Target: formation energy of −1.3233 eV/atom, within 0.0900 eV/atom, among 15 crystals that contain magnesium. Method PBE, program VASP, one candidate per run.

The volume per atom of each candidate, taken from earlier calculations, is listed below.

| candidate | structure | volume per atom (Å³) |
|---|---|---|
| MgCu2SiS4 | Pmn2_1 | 19.1 |
| Mg4SO3 | Pm-3m | 12.0 |
| BaLi2MgP2O8 | P-3 | 11.5 |
| MgCd5O6 | Cm | 16.2 |
| KMgZn3AsO3 | Amm2 | 17.3 |
| MgCdSn2Se4 | Cmmm | 25.2 |
| Ca2Mg3Si | R-3m | 24.9 |
| Mg6Te5Se | P31m | 33.1 |
| Mg2PbP2 | P-4m2 | 22.3 |
| MgZn4GeO6 | P3m1 | 13.0 |
| MgZn3Ge4O12 | C2 | 12.2 |
| MgCdHg2Te3S | Amm2 | 33.3 |
| MgNiF4 | Cmmm | 11.4 |
| CaMg7Ge4 | P-43m | 23.1 |
| Mg2TeS | R-3m | 22.1 |

Previous results show that, for crystals that contain magnesium, the volumes per atom and formation energies mostly rise together: a larger volume per atom goes with a higher formation energy. The choice was made accordingly. Starting with MgCu2SiS4, a formation energy of −0.7124 eV/atom is obtained. Above target, hence a candidate with a smaller volume per atom: MgZn4GeO6 (volume per atom 13.0 Å³) gives −1.5003 eV/atom. Linear estimate: volume per atom about 14.4 Å³. The closest remaining candidate is MgCd5O6, at 16.2 Å³. Result: −1.2718 eV/atom. This matches the target within the tolerance, and the search ends with this crystal.